The bulk modulus of crystals that contain platinum: locating a chosen value

Which of 10 crystals that contain platinum has a bulk modulus of 166.0 GPa, within 6.0 GPa? The bulk modulus is calculated with PBEsol in VASP 6.6.1 for one candidate at a time.

For each candidate, earlier calculations give the volume per atom shown in the table.

```
candidate      structure  volume per atom (Å³)
PtRe                Pmma                 14.60
Ti2NiPtGe2         P-4m2                 16.01
Al8Cu2PtIr          P422                 15.13
CuPt                R-3m                 13.40
PtMo3              Pm-3n                 15.23
InPt5P            P4/mmm                 15.54
Al3Pt5              Cmmm                 14.41
Ti2Pt       antifluorite                 18.39
PtSn3SeS7            R3m                 22.99
PdPtAs4           P2_1/c                 17.86
```

Earlier results for crystals that contain platinum show that those with a larger volume per atom mostly have a lower bulk modulus, which guides the choice among these candidates.

1. Calculated first, Ti2Pt gives 148.2 GPa.
2. Since the result is too low, the next candidate has a smaller volume per atom. This is PdPtAs4, at 17.86 Å³, and it gives 142.1 GPa.
3. Contrary to the rule of thumb, PdPtAs4 moved the result away from the target. The volume per atom therefore does not decide everything, and the search continues. With the result below the target, Ti2NiPtGe2 is chosen for its smaller volume per atom of 16.01 Å³. It gives 162.7 GPa.

The crystal thus meets the target within the tolerance, and the search ended.